The question is which pressure brings the band gap of Al3InN4 (P-43m) to 2.47 eV, within 0.01 eV. Calculations with PBE in VASP 6.6.1 answer it. The set of possible settings is limited to 0, 1.5, 3 and 4.5 GPa.

Starting at 0 GPa yields 2.37 eV. The first setting lay at the edge of the range. The resulting value was too low. The search could only continue in one direction. It continued with 1.5 GPa. The value there is 2.43 eV. Fitting a straight line to the last two points puts the target at about 2.5 GPa. The run at 3 GPa, the nearest option, gives 2.48 eV. This meets the target of 2.47 eV within the tolerance. The search stops after three runs.